This record addresses the following question: at which biaxial strain in the (100) plane does the band gap of Zr3TiO8 (C222) reach 3.18 eV, within 0.01 eV? The answer is determined by calculations with PBE+U in SIESTA 5.4.2. All calculations start from structures previously relaxed with PBEsol. The search is restricted to the computed settings, namely -2.25, -1.5, -0.75 and 0 %.

The search begins at 0 %, where the result is 3.21 eV.

The search began at the end of the range of settings. That result exceeded the target, which leaves settings in only one direction. Accordingly, -0.75 % followed, with a result of 3.18 eV.

The search therefore ends, having required two runs in total.